The aim is to find the pressure at which SiS2 (CdI2 type) has a mean nearest-neighbour distance of 2.280 Å to within 0.002 Å. Each run is an LDA calculation in ABINIT 10.8.3. Only 0, 2, 4 and 8 GPa can be used as settings for the runs.

The first run, at 8 GPa, gives 2.258 Å.

The search moves to 4 GPa, because the value is too low and pressure usually brings the atoms closer together. The result there is 2.273 Å.

The last two runs, joined by a straight line, point to about 2.1 GPa. At 2 GPa, the nearest setting available, the result is 2.281 Å.

That matches the target of 2.280 Å within the tolerance, and the search stops here.